**The band gap across crystals that contain gallium and the choice of a candidate**

In this protocol the band gap of 8 crystals that contain gallium is calculated one crystal after the other with PBE in FLEUR MaX-R8.1 until one of them reaches 3.444 eV within 0.100 eV. As a preliminary step, the crystal structures had been relaxed with PBEsol, and these structures were then used unchanged. To guide the search, we use the mean atomic mass, which is known for each candidate and is shown below.

\begin{tabular}{lrr}
\hline
candidate & structure & mean atomic mass (u) \\
\hline
YGa2N3 & P-3m1 & 45.06 \\
Mn3Ga & Cu3Au type & 58.63 \\
BaLi2Ga2 & I4/mmm & 58.13 \\
Y2ScGaN4 & P4mm & 43.56 \\
Al2GaInO6 & P-3m1 & 33.45 \\
GaIn3Se4 & Cmmm & 91.26 \\
Al3Ga2BN6 & P31m & 26.27 \\
ScAlGa2In2N6 & Cm & 43.76 \\
\hline
\end{tabular}

Earlier results for crystals that contain gallium show that those with a higher mean atomic mass mostly have a smaller band gap, and this guides the choice of the next candidate.

We begin with Mn3Ga, and the calculation gives 0.000 eV. The result is below the target, so we continue with Al2GaInO6, a candidate with a lower mean atomic mass (33.45 u), and obtain 2.724 eV. From the last two results on a straight line, the target lies at about 26.79 u in mean atomic mass. The run on Al3Ga2BN6 (26.27 u) gives 3.425 eV. With this value inside the tolerance, the crystal sought has been found, and the search ends after three runs.